You want to know what thickness of a film with (110) faces brings the ionisation energy of BaTe (rock salt) to 3.613 eV, give or take 0.020 eV. I find out with PBE in GPAW. Keep in mind that the setup allows 7.5, 12.5, 17.5 and 22.6 Å and nothing else.

Starting at 22.6 Å, I get a value of 3.971 eV. The first run was made at an extreme of the available settings, and the value obtained was too high. Only the settings on one side therefore remain, and 12.5 Å is taken next. It gives 3.856 eV.

That is the right direction, but not yet far enough. At 7.5 Å, further on, I get 3.608 eV. That result is close enough to 3.613 eV, and the search ends after three runs.